**Setting the minimum direct gap of ScGeSnSbSe5 (P3m1) by adjusting the biaxial strain in the (0001) plane**

Target: a minimum direct gap of 0.723 eV for ScGeSnSbSe5 (P3m1), within 0.006 eV. The biaxial strain in the (0001) plane is varied in LDA runs with GPAW 26.7.0. Relaxation of the structures was done earlier with rVV10, not with the method used here. Runs are possible only at -2, -1, 0, +1 and +2 %.

The first run, at 0 %, gives 0.701 eV. The result is too low. To find the direction, a second run is made at -2 %, which gives 0.758 eV. A straight line through the last two runs reaches the target at about -0.8 %. The nearest available setting, -1 %, gives 0.726 eV. This is within tolerance of the target, so the search ends.

Below are all runs from this page, in the order they were made.

```
strain (%),minimum direct gap (eV)
0,0.701
-2,0.758
-1,0.726
```